Calculations with PBEsol in GPAW are used to find the biaxial strain in the (100) plane at which KLaHfTiO6 (Pmm2) has a band gap of 2.374 eV. A deviation of up to 0.020 eV is accepted. The search is limited to the settings -1.2, 0, +1.2 and +2.4 %, since runs are possible there and nowhere else.

At 0 %, the first value is 2.266 eV. Too low so far. To learn the direction, a second run is made at +2.4 %, giving 2.465 eV. Drawing a straight line through the last two results puts the target near +1.3 %. The next run is at +1.2 %, the nearest setting available, and gives 2.371 eV. This is within the tolerance. The search is complete.